# Screening of crystals of space group R32 for a target longitudinal speed of sound

Among 14 crystals of space group R32, the aim was to find one with a longitudinal speed of sound of 7.9 km/s, within 0.1 km/s. Each candidate was calculated separately with PBEsol in the unnamed code.

The table below lists the volume per atom of each candidate, taken from earlier calculations.

| candidate | volume per atom (Å³) |
|---|---|
| Ni5Sn | 11.76 |
| CdSnO3 | 12.88 |
| GaInO3 | 11.18 |
| GaInSe3 | 23.33 |
| WTeO6 | 12.27 |
| Cs12Br5Cl3O2 | 39.93 |
| Al2W3Mo3 | 15.03 |
| ZnSnO3 | 11.39 |
| GaInS3 | 19.92 |
| TaNb2N3 | 10.65 |
| Ti3W5 | 15.86 |
| Nb3Al2W3 | 16.04 |
| BaSr2Pt3Sb3 | 27.10 |
| PtRu5 | 13.57 |

Among crystals of space group R32, a larger volume per atom had mostly come with a lower longitudinal speed of sound in earlier results, so this trend was followed when picking candidates.

For the first candidate, PtRu5, the longitudinal speed of sound was 6.4 km/s.

Because the result was too low, the search turned to a smaller volume per atom. TaNb2N3, with a volume per atom of 10.65 Å³, gave 7.9 km/s.

This identified the crystal that had been sought, so no more candidates were checked.